The question is at which pressure the volume per atom of GeBiSbSe4 (I-4m2) equals 25.186 Å³, to within 0.100 Å³. It is answered by PBEsol calculations carried out in GPAW 26.7.0. Runs are available only at the following settings: 0, 2, 4 and 8 GPa.

First run: setting 0 GPa, result 25.967 Å³. The current result is too high. It is known that pressure lowers the volume per atom. Accordingly, 4 GPa is chosen next. Result: 24.422 Å³. The last two results, joined by a straight line, put the target near 2.0 GPa. The run is made at 2 GPa, the closest available setting, and gives 25.131 Å³. The tolerance is met. No further runs are made.